Screening crystals that contain silicon by volume per atom

Here the target is a volume per atom of 21.16 Å³, within 0.70 Å³. There are 10 crystals that contain silicon to choose from. We work through them one at a time with PBE+D3(BJ) in VASP. The mean atomic mass of each candidate is known in advance. Here it is.

```
candidate   structure  mean atomic mass (u)
HfSiTe4        Cmc2_1                119.50
SiGeP2           P3m1                 40.67
SiGeSb2Cl2       Pmm2                 69.19
SiSeS            Pbcm                 46.37
CuSiO3         Pmn2_1                 27.93
SiGeN2F2         Cmmm                 27.79
CdSiN2          P-6m2                 42.13
SiGeO4           Cmmm                 27.45
Zn2SiGeN4          Pc                 35.94
SiSn3S8         P-3m1                 53.39
```

We use a rule from earlier results for crystals that contain silicon. A higher mean atomic mass usually comes with a larger volume per atom. This guides the choice.

We begin with Zn2SiGeN4. It gives 10.97 Å³. The result is below the target. We move to SiGeSb2Cl2, with a higher mean atomic mass of 69.19 u. Its result is 29.31 Å³. The last two results, joined by a straight line, point to a mean atomic mass of roughly 54.41 u. Next: SiSn3S8 (53.39 u), result 21.30 Å³. The search ends here. This crystal is the one.